This section describes how I searched for the isotropic strain at which the minimum direct gap of Li3N (P6/mmm) equals 1.91 eV within 0.01 eV, with calculations at the r2SCAN level in the unnamed code. Only -2.23, -1.46, -0.74 and 0 % can be used as settings.

At 0 %, the first calculation yields 1.69 eV.
The value from the first run, taken at an end of the range, was too low. The settings left to try all lie on the same side of it. Of these, -1.46 % is next, with a result of 1.83 eV.
Drawing a straight line through the two most recent results puts the target at roughly -2.29 %. The nearest setting I can use is -2.23 %. It gives 1.91 eV.
That is close enough to the target of 1.91 eV, and no further runs were needed.